Finding the right biaxial strain in the (001) plane for a chosen density in HfPtTe2S2 (Pm)

We want the biaxial strain in the (001) plane at which HfPtTe2S2 (Pm) has a density of 7.91 g/cm³, to within 0.01 g/cm³, and we find it with rev-vdW-DF2 calculations in VASP 6.6.1. Runs are possible at -2, -1, 0, +1 and +2 %, and at no other settings.

The search opens at 0 %, with a result of 7.98 g/cm³. The value so far is too high. Since stretching a crystal usually lowers its density, the next setting to try is +1 %, which gives 7.91 g/cm³. That is close enough, and the search ends.